Using r2SCAN in VASP 6.6.1, we search for the biaxial strain in the (001) plane at which the in-plane stress of YNiSb (half-Heusler) equals 3.551 GPa, give or take 0.400 GPa. Calculations are available only at -1.6, -0.8, +0.8 and +1.6 %, so the answer has to be one of these settings.

We begin at -0.8 % and obtain -1.881 GPa.

The value so far is too low. Since more stretching needs more tensile stress, the next setting to try is +1.6 %, which gives 3.407 GPa. This lies within the tolerance, so 3.551 GPa counts as reached after two runs in total.